Setting the volume per atom of CrFeCo4Ge2 (R-3m) by adjustment of biaxial strain in the (0001) plane

The objective is a volume per atom of 12.233 Å³ for CrFeCo4Ge2 (R-3m), to within 0.030 Å³, by adjusting the biaxial strain in the (0001) plane. Each run is a PET-OMat-S calculation in UPET. Only the following settings can be evaluated: -2, -1, 0, +1 and +2 %.

A first calculation at −1 % yields 11.697 Å³. With the result too low, the next setting is chosen on the side indicated by physics: stretching a crystal usually gives it more volume. The run at 0 % returns 11.863 Å³. A straight line through the last two runs reaches the target at about +2.2 %. The nearest available setting is +2 %, which gives 12.213 Å³. This meets the tolerance, and the search is complete after three runs.